Goal: a density of 7.31 g/cm³ for ZnCd3Pb2Se6 (P4/mmm), within 0.01 g/cm³, by choosing the pressure. Method: r2SCAN, run in the unnamed plane-wave code. Runs are available only at 0, 0.5, 1, 1.5 and 2 GPa.

The search starts at 1 GPa, which gives 7.37 g/cm³. So far the value is too high. We know that pressure raises the density. The search therefore moves to 0 GPa. The result is 7.25 g/cm³.

Fitting a straight line to the last two runs gives about 0.50 GPa. So the next run is at 0.5 GPa. It gives 7.31 g/cm³. This falls within the tolerance. No further runs are needed.